## The density of Zr5CuPb3 (P6_3/mcm) versus the biaxial strain in the (0001) plane, and where it meets the target

The question is at which biaxial strain in the (0001) plane the density of Zr5CuPb3 (P6_3/mcm) reaches 9.34 g/cm³, within 0.01 g/cm³. I answered it with calculations using MACE-MPA-0 in MACE 0.3.16. Settings other than -1, -0.5, 0, +0.5 and +1 % could not be run, so only those values are covered.

I began at 0 % and got 9.44 g/cm³. The value so far is too high. Since stretching a crystal usually lowers its density, the next setting to try is +0.5 %, which gave 9.38 g/cm³. Based on a straight line through the previous two runs, about +0.83 % should do it. Running at +1 %, the nearest option, gives 9.32 g/cm³. Neither +0.5 % nor +1 % gets within tolerance, although 9.34 g/cm³ lies between their results and no setting sits between them. Best of the two is +1 % with 9.32 g/cm³. Linear interpolation suggests the target corresponds to about +0.83 %.

Below is each run mentioned above, listed in the order it was made.

```
strain (%),density (g/cm³)
0,9.44
0.5,9.38
1,9.32
```